Strain along [0001] under uniaxial stress as a control on the maximum zone-centre phonon frequency without LO shift of InP (wurtzite)

Our target is a maximum zone-centre phonon frequency without LO shift of 299.0 cm⁻¹ for InP (wurtzite), within 1.0 cm⁻¹. We vary the strain along [0001] under uniaxial stress and calculate each setting with PET-OMat-S in UPET. We restrict the search to 0, +1.5, +3 and +4.5 %, since these are the only settings at which a run is possible.

The first run, at 0 %, gives 312.6 cm⁻¹.

Our first choice is the setting at one end of the range, and the result is too high. Only one side is left to search. We continue with +1.5 %, which gives 306.1 cm⁻¹.

A straight line through the last two runs reaches the target at about +3.1 %. The nearest available setting is +3 %, which gives 298.8 cm⁻¹.

The result matches 299.0 cm⁻¹ within the tolerance, which ends the search.

Here are all the runs from this section, in the order we carried them out.

```
strain (%)  max. phonon at Γ, no LO shift (cm⁻¹)
0                                          312.6
1.5                                        306.1
3                                          298.8
```